# Finding the biaxial strain in the (001) plane that gives CdCu2SnO4 (C2/m) the wanted in-plane stress

Using PBE+U+D3(BJ) in SIESTA 5.4.2, we search for the biaxial strain in the (001) plane that gives CdCu2SnO4 (C2/m) an in-plane stress of −1.570 GPa, within 0.300 GPa. Calculations were possible only at -1.5, -0.75, +0.75 and +1.5 %.

Our first run is at −1.5 %, and it comes out at −2.857 GPa. The value so far is too low. Since more stretching needs more tensile stress, the next setting should lie on the side that corrects this, so we try +0.75 %, which gives 1.348 GPa. From the last two runs, a linear estimate gives about −0.81 %. We take the nearest available setting, −0.75 %, and obtain −1.452 GPa. That is close enough to the target of −1.570 GPa, and the search stops after three runs.

The table below lists all the runs described above, in the order in which they were made.

```
strain (%)  in-plane stress (GPa)
−1.5                       −2.857
0.75                        1.348
−0.75                      −1.452
```